At which biaxial strain in the (0001) plane does the in-plane stress of Al2GaIn2N5 (R3m) reach -4.22 GPa, within 0.80 GPa? We answer this with calculations using PBEsol in VASP 6.6.1. Only the following settings can be used in a run: -2.4, -1.2, +1.2 and +2.4 %.

Run 1 is at -2.4 % and gives -9.12 GPa. At this point the result is too low. It is known that more stretching needs more tensile stress. Applying this, the next setting is -1.2 %, and the run gives -4.38 GPa. The result meets the target of -4.22 GPa within the tolerance. The search stops here.